At which strain along [0001] under uniaxial stress does the volume per atom of YbMg2BiSb (P3m1) reach 28.06 Å³, within 0.02 Å³? We answer this with SCAN calculations in VASP 6.6.1. Our setup supports runs at -2.25, -1.5, -0.75 and 0 % only.

Starting at 0 %, the calculation gives 28.44 Å³.

Because stretching a crystal usually gives it more volume, a result that is too high points to −0.75 % as the next setting. That run gives 28.31 Å³.

A straight line through the last two runs reaches the target at about −2.19 %. The nearest available setting is −2.25 %, which gives 28.06 Å³.

With the result inside the tolerance around the target of 28.06 Å³, the search finishes after three runs.